# Reaching a target density in Si3Ge2Sn (P3m1) by varying the biaxial strain in the (0001) plane

At which biaxial strain in the (0001) plane does the density of Si3Ge2Sn (P3m1) come to 3.783 g/cm³, within 0.010 g/cm³? This is determined here by calculations with GFN1-xTB, carried out in tblite 0.8.0. Runs can be performed at 0, +1.2, +2.4 and +3.6 %, and at no settings in between.

Starting from +1.2 %, the first result is 3.913 g/cm³.

At this point the result is too high. It is known that stretching a crystal usually lowers its density. This points the search toward +3.6 %, where the value is 3.783 g/cm³. This is within the tolerance of the target, so the search ends here.